The task: find the pressure at which ScGaIn2N4 (P3m1) has a lattice parameter c of 11.13 Å, within 0.01 Å. We use PBE in VASP 6.6.1 for each run. Only a fixed set of settings can be run: 0, 2.5, 5, 7.5 and 10 GPa.

The first run, at 0 GPa, gives 11.20 Å. With the value too high, we look to what we know: pressure usually shortens the lattice parameters. This points to 5 GPa, which gives 11.07 Å.

From the last two runs, a linear estimate puts the target at about 2.7 GPa. We take 2.5 GPa, the closest available. It gives 11.13 Å. That is within the tolerance, so the search stops here.